The search covers 11 crystals that contain magnesium. Target: an elastic constant C12 of 65 GPa, tolerance 3 GPa. Each candidate is calculated separately with MACE-MPA-0 in MACE. Formation energy for each candidate, from earlier calculations:

```json
[
  {"candidate": "Mg3Zn3Cd2O8", "structure": "P3m1", "formation energy (eV/atom)": -1.883},
  {"candidate": "MgTiB2O6", "structure": "R-3", "formation energy (eV/atom)": -2.841},
  {"candidate": "MgZnAl4S8", "structure": "F-43m", "formation energy (eV/atom)": -1.104},
  {"candidate": "MgHfIn2O6", "structure": "P-6m2", "formation energy (eV/atom)": -2.330},
  {"candidate": "LuMg2", "structure": "P6_3/mmc", "formation energy (eV/atom)": 0.029},
  {"candidate": "Mg10CdPb", "structure": "P-62m", "formation energy (eV/atom)": -0.027},
  {"candidate": "Lu3MgO", "structure": "Pm-3m", "formation energy (eV/atom)": -1.247},
  {"candidate": "MgAu", "structure": "CsCl type", "formation energy (eV/atom)": -0.605},
  {"candidate": "La3MgO", "structure": "Pm-3m", "formation energy (eV/atom)": -1.245},
  {"candidate": "Lu2MgIn", "structure": "Heusler", "formation energy (eV/atom)": -0.268},
  {"candidate": "Mg4GeSnO8", "structure": "P3m1", "formation energy (eV/atom)": -2.320}
]
```

Earlier results for crystals that contain magnesium show that a higher formation energy mostly goes with a lower elastic constant C12. This guides the choice among crystals that contain magnesium.

1. Starting with MgZnAl4S8, the calculated elastic constant C12 is 75 GPa.
2. The result is above the target, so the next candidate has a higher formation energy: MgAu, at −0.605 eV/atom. It gives 66 GPa.

This crystal satisfies the requirement, so no further candidates are checked. Total: two runs.